# The pressure at which Hf (hcp) reaches a given Young's modulus

At which pressure does the Young's modulus of Hf (hcp) reach 143.6 GPa, within 0.5 GPa? Calculations with PBEsol in VASP answer this. Calculations are available only at the following settings: 0, 1.5, 3, 4.5 and 6 GPa.

Starting at 1.5 GPa, we find 146.4 GPa. The value is too high. Since one run alone does not show which way to go, we make a second at 4.5 GPa, which gives 151.1 GPa. A straight line through the last two points meets the target at about −0.3 GPa. The nearest available setting, 0 GPa, yields 143.7 GPa. So 0 GPa is the setting we sought: it gives 143.7 GPa, close enough to 143.6 GPa.